At which pressure does the volume per atom of GeSb2Te4 (I-4m2) reach 29.36 Å³, within 0.06 Å³? This is answered by calculations with LDA in VASP 6.6.1. The possible settings for a run are limited to 0, 0.5, 1, 1.5 and 2 GPa, so the answer has to be found among these values.

We begin at 0 GPa, which yields 30.19 Å³. The present result is too high, and pressure lowers the volume per atom. This points to 0.5 GPa as the next setting. There the value comes out at 29.89 Å³.

From the last two results a linear estimate of 1.38 GPa follows. The nearest available setting to this is 1.5 GPa, which gives 29.35 Å³. This value satisfies the tolerance, so the protocol stops at this point.